At what biaxial strain in the (001) plane does Fe3Co4Pd (Pm) reach an in-plane stress of 2.0 GPa, within 0.2 GPa? Calculations with EAM in LAMMPS can answer that, as follows. Only the following settings can be run: -1.5, -0.75, +0.75 and +1.5 %.

At -0.75 % the result is -0.9 GPa. Here it helps to recall that more stretching needs more tensile stress. The value is currently too low, so the next run uses +0.75 % and gives 1.0 GPa. Fitting a straight line to the last two runs gives roughly +1.54 %. Taking the nearest available setting, +1.5 %, the result is 2.0 GPa. This result is close enough to 2.0 GPa, and the search ends after three runs.